Among 11 crystals that contain selenium, a crystal with an effective electron mass of 0.215 mₑ (tolerance 0.005 mₑ) is sought. Candidates are calculated one after the other with PBEsol+D3 using SIESTA.

In the following table, the minimum direct gap known from earlier calculations is shown for each candidate.

```
candidate           minimum direct gap (eV)
Zn2HgTe2Se (I-4m2)                      0.4
Zn3SeS2 (I-4m2)                         2.1
In2HgSe4 (I-4)                          0.5
In3Se2S (Cm)                            0.4
Zn5Te4Se (I-4)                          1.4
Mg2TeSe (Pmn2_1)                        2.1
Zn2TeSe (Pmn2_1)                        1.0
Mg5Te4Se (I-4)                          2.5
MgCd2Se3 (P3m1)                         1.2
Mg4TeSe3 (P-43m)                        2.2
Ga4TeSe2S (P3m1)                        0.6
```

In earlier results for crystals that contain selenium, the minimum direct gap and the effective electron mass mostly rise together: a larger minimum direct gap is accompanied by a larger effective electron mass. The choice of candidates follows this trend.

1. The first candidate is Ga4TeSe2S, and its effective electron mass comes out as 0.098 mₑ.
2. Since the result is too low, a larger minimum direct gap is required. The candidate Mg4TeSe3 (2.2 eV) gives 0.213 mₑ.

The crystal looked for is thus identified, its result matching the target of 0.215 mₑ.